Matching a wanted transverse strain for ScAlO3 (R32) by adjusting the strain along [0001] under uniaxial stress

We want the strain along [0001] under uniaxial stress at which ScAlO3 (R32) has a transverse strain of −0.30 %, to within 0.05 %. The runs use rigid-ion Morse in LAMMPS 22 Jul 2025. The available settings are -2, -1, +1 and +2 %. There are no runs at any other setting.

The first calculation, at +2 %, yields −0.52 %. Current value: too low. The physics says that a crystal that is stretched in one direction usually shrinks across it, so the next setting is +1 %, and it yields −0.27 %. That is within the tolerance, so the search stops here.